Finding the biaxial strain in the (100) plane that gives FeCo2Ni4Au (Pmm2) a chosen strain normal to the plane

The question here is at which biaxial strain in the (100) plane the strain normal to the plane of FeCo2Ni4Au (Pmm2) reaches 2.3 %, within 0.2 %. I answered it with PBEsol calculations in VASP. Runs are possible only at the following settings: -2, -1, +1 and +2 %.

The first calculation is at −1 %. The result is 1.2 %.

So far the result is too low. Since a crystal that is stretched in a plane usually gets thinner across it, the next setting should be −2 %. The run with −2 % gives 2.3 %.

This value is close enough to 2.3 %. No further runs are needed.